The mean nearest-neighbour distance of 11 crystals of space group Cm is to be calculated with PET-MAD-S 1.6 in UPET 0.3.1, one candidate at a time, until one meets 2.6909 Å within 0.0400 Å.

The candidates and their known mean atomic mass are listed below.

```
candidate    mean atomic mass (u)
Al3B3PN5                     17.9
Zn2Cd2SnTe5                 111.2
Ge4Te3Se                     94.0
YAl3Ga2N6                    32.8
Y3Sc2GaN6                    42.5
ZrTi2Pb3O9                   63.5
Sc2AlGaSiO8                  26.4
Ga6PN5                       43.3
GaIn2Sb3N6                   62.4
Ga6SbAs3PN                   67.5
Si5C7                        18.7
```

Among crystals of space group Cm, a higher mean atomic mass has mostly gone with a larger mean nearest-neighbour distance in earlier results, which helped direct the search. For the first candidate, Zn2Cd2SnTe5, the calculation gives 2.7331 Å. The result is above the target, so Ge4Te3Se, with a lower mean atomic mass of 94.0 u, is calculated next and gives 2.7130 Å. Since this result lies within the tolerance, the crystal is the one sought, and no further candidates were needed.